For Mg4ZnCdO6 (P-3m1) we ask which strain along [11-20] under uniaxial stress gives a transverse strain of 0.6 % within 0.1 %. The answer comes from a series of PBEsol calculations carried out in VASP. The available settings are -2, -1, +1 and +2 %, and no others can be used for a run.

We begin with −1 %, which gives 0.2 %.

The current value is too low, and since a crystal that is stretched in one direction usually shrinks across it, we choose −2 % for the next run. It yields 0.5 %.

This is close enough to 0.6 %, so the search is complete after two runs.